The task is to pick, from 10 crystals that contain boron, the one whose band gap is 1.9 eV within 0.2 eV. We work through the candidates one by one, using G0W0@PBE in ABINIT 10.8.3. The geometry of each crystal comes from an earlier relaxation with r2SCAN, a separate method.

We already have the mean atomic mass for all the candidates, as listed here.

```json
[
  {"candidate": "BN", "structure": "wurtzite", "mean atomic mass (u)": 12},
  {"candidate": "AlBP2", "structure": "P-4m2", "mean atomic mass (u)": 25},
  {"candidate": "BN", "structure": "zinc blende", "mean atomic mass (u)": 12},
  {"candidate": "AlGaBN3", "structure": "P3m1", "mean atomic mass (u)": 25},
  {"candidate": "YAlBN3", "structure": "P3m1", "mean atomic mass (u)": 28},
  {"candidate": "AlBAsN", "structure": "P3m1", "mean atomic mass (u)": 32},
  {"candidate": "BAs", "structure": "wurtzite", "mean atomic mass (u)": 43},
  {"candidate": "BSb", "structure": "zinc blende", "mean atomic mass (u)": 66},
  {"candidate": "BN", "structure": "rock salt", "mean atomic mass (u)": 12},
  {"candidate": "NaLiB2C2", "structure": "P-3m1", "mean atomic mass (u)": 13}
]
```

Earlier results tell us something helpful about crystals that contain boron: those with a higher mean atomic mass mostly have a smaller band gap. We let this guide the search.

The first candidate is AlGaBN3, and its band gap comes out as 4.0 eV. The result is above the target. Following the rule of thumb, we move to a higher mean atomic mass and choose BAs (43 u), which gives 1.7 eV. We are now close enough to the target of 1.9 eV, and this crystal is the one we wanted.